The search seeks, among 10 crystals of three elements, one with an effective hole mass of 0.28 mₑ to within 0.06 mₑ, calculating each candidate in turn with r2SCAN in VASP. Structural relaxation preceded the calculations and was done with PBEsol.

The band gap of each candidate, known from earlier calculations, is listed below.

```
candidate  structure  band gap (eV)
LaY3O6          P3m1            4.6
MgZn2Se3       I-4m2            2.3
Zn2TeSe         P3m1            1.1
SrPbO2          Pma2            1.6
Ga3AlN4          R3m            2.6
Li3AsO4       I4/mmm            1.9
Al2GaSb3       I-4m2            1.1
KBrO4         I4_1/a            3.6
Al5InP6           Cm            1.9
K2ReCl6        Fm-3m            1.6
```

Among crystals of three elements, a larger band gap has mostly gone with a larger effective hole mass in earlier results. The choice of candidates follows this rule.

1. For Ga3AlN4, the first candidate, the effective hole mass comes out as 0.49 mₑ.
2. To lower the result, MgZn2Se3, with a smaller band gap of 2.3 eV, is calculated next: 0.37 mₑ.
3. The value is too high. Li3AsO4 is calculated next, because its band gap of 1.9 eV is smaller. The result is 1.37 mₑ.
4. Contrary to the rule of thumb, Li3AsO4 departs further from the target, showing that band gap does not decide alone. To lower the result, Al2GaSb3, with a smaller band gap of 1.1 eV, is calculated next: 0.16 mₑ.
5. Since the value is too low, SrPbO2 follows, with its larger band gap of 1.6 eV. The result is 0.33 mₑ.

This crystal is therefore the one sought, and the search ends.